Sc2Si2O7 (C2/m): finding the biaxial strain in the (001) plane that gives a chosen in-plane stress

For Sc2Si2O7 (C2/m), the in-plane stress depends on the biaxial strain in the (001) plane. Runs with PBEsol in VASP are used to find where it equals 4.25 GPa, within 0.50 GPa. Calculations can be run only at the settings -2, -1, +1 and +2 %.

We begin at −2 %. The result is −4.88 GPa.
At this stage the value is too low. Because more stretching needs more tensile stress, the search moves to +1 %. The result is 2.29 GPa.
A linear estimate from the last two runs puts the target near +1.8 %. We run at +2 %, the closest available setting, and obtain 4.47 GPa.
This value is close enough to the target of 4.25 GPa. No further run is needed.